### Searching among crystals of space group P3m1 for a target mean nearest-neighbour distance

We search 14 crystals of space group P3m1 for one with a mean nearest-neighbour distance of 1.94 Å to within 0.03 Å. Candidates are calculated one after another using LAK in VASP. The mean atomic mass of each candidate is already known and is listed below.

<table>
<tr><th>candidate</th><th>mean atomic mass (u)</th></tr>
<tr><td>ScBN2</td><td>20.95</td></tr>
<tr><td>GaInN2</td><td>53.14</td></tr>
<tr><td>AlGa5N6</td><td>38.30</td></tr>
<tr><td>SiGe</td><td>50.36</td></tr>
<tr><td>CdSiSbN</td><td>69.07</td></tr>
<tr><td>Cd2SeS</td><td>83.96</td></tr>
<tr><td>MgZnSe2</td><td>61.91</td></tr>
<tr><td>SiGe3</td><td>61.49</td></tr>
<tr><td>SnC</td><td>65.36</td></tr>
<tr><td>Si2Ge3Pb</td><td>80.21</td></tr>
<tr><td>Al3NiRhIr</td><td>72.46</td></tr>
<tr><td>Y3Al2BN6</td><td>34.63</td></tr>
<tr><td>MgZnSeS</td><td>50.18</td></tr>
<tr><td>CuAuSn2</td><td>124.48</td></tr>
</table>

For crystals of space group P3m1, earlier results indicate that the mean nearest-neighbour distance is mostly larger when the mean atomic mass is higher. The search makes use of this.

The first candidate is CdSiSbN, with a mean nearest-neighbour distance of 2.09 Å. The value exceeds the target, so we turn to a lower mean atomic mass and calculate SiGe3 (61.49 u), which yields 2.46 Å. The result for SiGe3 moved away from the target, against the rule of thumb, so the mean atomic mass is not all that counts. The search continues. Since the result is too high, the next candidate should have a lower mean atomic mass. We choose ScBN2, with 20.95 u, and obtain 1.70 Å. A linear estimate from the last two results places the target near a mean atomic mass of 33.75 u. The closest remaining candidate is Y3Al2BN6 (34.63 u), which yields 1.93 Å. This value agrees with the target of 1.94 Å within the tolerance, so this crystal is the one looked for.